Choosing the share of Te replaced by Se at which GeTe (single layer) attains a required mean nearest-neighbour distance

At which share of Te replaced by Se does the mean nearest-neighbour distance of GeTe (single layer) reach 2.53 Å, to within 0.01 Å? Calculations with LDA in CP2K 2026.2 are used to find out. Calculations can be run only at the following settings: 0, 37.5, 50, 75 and 100 %.

Starting at 0 %, we obtain 2.71 Å. With the first setting already at the limit of the range and its result too high, every remaining candidate lies on one side. Next in line is 37.5 %, with a result of 2.60 Å. From the last two runs, a linear estimate places the target near 61 %. The run at 50 %, the nearest available, yields 2.58 Å. Drawing a straight line through the last two results, we expect the target at about 81 %. The nearest setting we can use is 75 %. It gives 2.53 Å. That is close enough to the target to count, and the search ends here.